Which pressure gives CoNi4Si10 (R-3m) a volume per atom of 12.7 Å³, to within 0.1 Å³? Calculations with PBE in SIESTA are used to find out. Consider only 0, 3, 6 and 9 GPa, since runs at any other setting are not possible here.

At 0 GPa, the calculation yields 13.3 Å³. The value so far is too high. Since pressure lowers the volume per atom, the next setting is 3 GPa. It gives 13.1 Å³. Drawing a straight line through the last two results puts the target near 9.0 GPa. The closest setting available is 9 GPa. It gives 12.7 Å³. The result is within the tolerance of the target value, so no further run is needed. The search took three runs.